**Finding a crystal with a chosen transverse speed of sound among crystals of space group P-43m**

Candidates are calculated one after another until one has a transverse speed of sound of 2.550 km/s, within 0.080 km/s. The pool holds 14 crystals of space group P-43m. The method is PBEsol in the unnamed plane-wave code. The table below lists one value per candidate. That value is the mean nearest-neighbour distance, taken from earlier calculations.

| candidate | mean nearest-neighbour distance (Å) |
|---|---|
| ZnBe3Se4 | 2.2609 |
| Zr4PdPt3Ge4 | 2.6459 |
| TaCu3Se4 | 2.4307 |
| Ti4PdPt3Ge4 | 2.5528 |
| Al4Sb3As | 2.5634 |
| Sc3AlN4 | 1.9963 |
| In7Au4Sb | 2.8373 |
| ZnCd3Se4 | 2.5226 |
| FeCu3Se4 | 2.3585 |
| AlIn3N4 | 2.0070 |
| ZrTi3Ni4Ge4 | 2.4320 |
| Sn5C3 | 2.3205 |
| Ti4Pd3PtGe4 | 2.5489 |
| ScAl3N4 | 1.9334 |

Earlier results for crystals of space group P-43m show a trend. Those with a larger mean nearest-neighbour distance mostly have a lower transverse speed of sound. This guides the choice of candidate.

For AlIn3N4, the first candidate, the transverse speed of sound is 3.199 km/s. This is above the target. The next candidate should have a larger mean nearest-neighbour distance. The choice is ZnBe3Se4 (2.2609 Å), which gives 3.101 km/s. The value is too high. The search moves to a larger mean nearest-neighbour distance. For ZrTi3Ni4Ge4, with 2.4320 Å, the result is 3.577 km/s. The result for ZrTi3Ni4Ge4 moved away from the target. This runs against the rule of thumb. So the mean nearest-neighbour distance is not all that counts. The search goes on. Since the result exceeds the target, the next candidate has a larger mean nearest-neighbour distance. This is Zr4PdPt3Ge4 (2.6459 Å), which gives 2.550 km/s. This is the crystal sought. The search stops after four runs.